Our aim is an electron affinity of 4.351 eV for BiSb3Te4Se2 (single layer), within 0.010 eV, by choosing the biaxial strain in its plane. We find the right setting through HSE06@PBE calculations done with GPAW. The crystal structures were not relaxed with the same method. That step had already been done with PBE. For this question, results are available only for -0.5, 0, +0.5 and +1 %.

A first run at 0 % gives a value of 4.276 eV. We are too low so far, but one point alone does not show the direction. A run at -0.5 % gives 4.187 eV. By a linear estimate through the last two runs, the target lies near +0.42 %. The run at +0.5 %, the nearest available setting, gives 4.356 eV. This is within the tolerance, so the search ends here.